The question for KZnF3 (cubic perovskite) is at which pressure its lattice parameter a reaches 4.02 Å, within 0.01 Å. We answer it with PBEsol calculations in VASP 6.6.1. The choice is restricted to the settings we can actually run, which are 0, 3, 6 and 12 GPa.

Our first run is at 0 GPa. It comes out at 4.06 Å. So far the result is too high. We know that pressure usually shortens the lattice parameters, so that points to 3 GPa as the next setting. It gives 4.01 Å.

The search ends here, since this is within the tolerance. Total: two runs. Interpolated between runs, the setting for exactly 4.02 Å comes to about 2.40 GPa.